The task is to find, among 13 crystals of the NiAs type, a crystal with a density of 2.6 g/cm³, within 0.5 g/cm³. Candidates are calculated one after another with PBE in VASP.

Each candidate's mean atomic mass is available beforehand and is shown in the table.

<table>
<tr><th>candidate</th><th>mean atomic mass (u)</th></tr>
<tr><td>WCl</td><td>109.65</td></tr>
<tr><td>PtPb</td><td>201.14</td></tr>
<tr><td>KF</td><td>29.05</td></tr>
<tr><td>BaS</td><td>84.70</td></tr>
<tr><td>AlRu</td><td>64.03</td></tr>
<tr><td>PtGe</td><td>133.86</td></tr>
<tr><td>PtSn</td><td>156.90</td></tr>
<tr><td>IrO</td><td>104.11</td></tr>
<tr><td>GdN</td><td>85.63</td></tr>
<tr><td>NiTe</td><td>93.15</td></tr>
<tr><td>AgCl</td><td>71.66</td></tr>
<tr><td>MgH</td><td>12.66</td></tr>
<tr><td>PtS</td><td>113.57</td></tr>
</table>

For crystals of the NiAs type, earlier results indicate that a higher mean atomic mass mostly goes with a higher density, and the choice of candidates is guided by this.

For AlRu, taken first, the result is 7.5 g/cm³.

The value is above the target, which points to a lower mean atomic mass. Accordingly, MgH (mean atomic mass 12.66 u) is calculated and gives 1.8 g/cm³.

A linear estimate from the last two results suggests a mean atomic mass of about 19.87 u. The closest remaining candidate is KF, at 29.05 u, which yields 2.4 g/cm³.

The result falls within the tolerance, and the search among the crystals stops here after three runs.